Calculations with r2SCAN+D3(BJ) in the unnamed code tell us at which pressure the minimum optical phonon frequency of H4C5 (P2_1/c) equals 70.0 cm⁻¹ within 1.0 cm⁻¹. The available runs use 0, 0.5, 1 and 1.5 GPa, and nothing lies in between.

A first run at 0 GPa returns 61.7 cm⁻¹.

The search starts at the end of the available range, but the value there is too low. As a result, every remaining candidate lies on one side, and 1 GPa comes next. It yields 73.0 cm⁻¹.

A linear estimate from the last two runs puts the target near 0.73 GPa. We run the nearest available setting, 0.5 GPa, and obtain 67.9 cm⁻¹.

The search ends without a setting that fits. The results for the neighbours 0.5 GPa and 1 GPa enclose the target of 70.0 cm⁻¹, but each misses it by more than the tolerance. The best available choice is 0.5 GPa, which gives 67.9 cm⁻¹, while a straight line between the two points reaches 70.0 cm⁻¹ at about 0.71 GPa.